## The band gap of Mg3HgSe2S2 (P3m1) as a function of thickness of a film with (11-20) faces

Calculations with r2SCAN in GPAW are used to find the thickness of a film with (11-20) faces at which the band gap of Mg3HgSe2S2 (P3m1) comes to 3.01 eV, to within 0.04 eV. Calculations are available only at 4.1, 6.2, 8.3 and 10.4 Å.

A first calculation at 6.2 Å yields 2.51 eV. This is below the target. As a single run does not show which direction to take, a second run is made at 4.1 Å. It gives 2.99 eV. With this result inside the tolerance, the search is complete after two runs.